## MoTe2 (single layer): maximum zone-centre phonon frequency without LO shift as controlled by biaxial strain in its plane

Target: a maximum zone-centre phonon frequency without LO shift of 290.28 cm⁻¹ ± 0.60 cm⁻¹ for MoTe2 (single layer). The setting varied is biaxial strain in its plane, and each run is a PET-OMat-S calculation in UPET 0.3.1. The available settings are limited to 0, +1.2, +2.4 and +3.6 %.

The first run, at +2.4 %, gives 284.31 cm⁻¹. Being too low, the first result leaves the direction open. A second run at +3.6 % returns 279.12 cm⁻¹.

From a linear estimate the target should lie at roughly +1.0 %. The run is made at +1.2 %, the closest available setting, and returns 288.63 cm⁻¹. Still short of the target, though heading the right way. Continuing to 0 % gives 291.53 cm⁻¹. The search ends without a match. The target of 290.28 cm⁻¹ lies between the results for 0 % and +1.2 %, which are neighbours among the available settings, yet both are outside the tolerance. 0 % comes closest with 291.53 cm⁻¹. Interpolating linearly gives roughly +0.5 %.